The aim is to find the pressure at which Cu3Pt (Cu3Au type) has a mean nearest-neighbour distance of 2.582 Å, to within 0.001 Å. Each run uses PBEsol in Quantum ESPRESSO 7.5. No setting other than 0, 2.5, 5 and 7.5 GPa is available for a run.

A first calculation at 0 GPa yields 2.591 Å.

The current result is too high, and pressure usually brings the atoms closer together. This points to 2.5 GPa as the next setting. The run there gives 2.582 Å. The target was 2.582 Å. This result is within the tolerance, so no further run is needed.